We look for a crystal with a Young's modulus of 356.0 GPa, give or take 10.0 GPa, among 13 crystals of space group Cm. The Young's modulus is computed for one candidate after another, with PET-MAD-S 1.6 in UPET 0.3.1.

Earlier calculations give the volume per atom of each candidate, listed below.

```
candidate     volume per atom (Å³)
Al12SbAs8P3                 22.800
TaNb2W3C5                   11.383
Hf2TiVSi8                   14.792
Zr4Hf4C3N5                  12.244
Ga2InAsN2                   15.932
Mg2ZnSeS2                   22.697
Al6GaAs6N                   20.601
AlIn3Sb2P2                  28.637
Sc2Sn2Te5                   31.808
Si5GePb2                    24.906
Na2HgSiTeSe3                27.982
Mg3Zn4Cd2Se9                25.157
Zn3HgTe3Se                  28.694
```

Among crystals of space group Cm, a larger volume per atom has mostly gone with a lower Young's modulus in earlier results. We use that to guide the choice.

To start, we calculate Al12SbAs8P3 and get 101.5 GPa. Below the target. TaNb2W3C5 has a smaller volume per atom, 11.383 Å³, and gives 353.5 GPa. So this is the one, and no further candidates need checking.